Finding the strain along [100] under uniaxial stress that gives ZrTi2NbSi8 (Pm) a target uniaxial stress

Which strain along [100] under uniaxial stress gives ZrTi2NbSi8 (Pm) a uniaxial stress of 1.7 GPa, within 0.3 GPa? We address this with PET-OMAD-S calculations in UPET 0.3.1. Calculations are available only at -2, -1, +1 and +2 %.

We start at -2 %. This gives -3.5 GPa. The current result is too low. It is known that more stretching needs more tensile stress. This points to -1 %, which yields -1.7 GPa. A linear estimate from the last two runs points to about +0.9 %. We run the closest available setting, +1 %. This yields 1.7 GPa. With this result inside the tolerance, the search stops.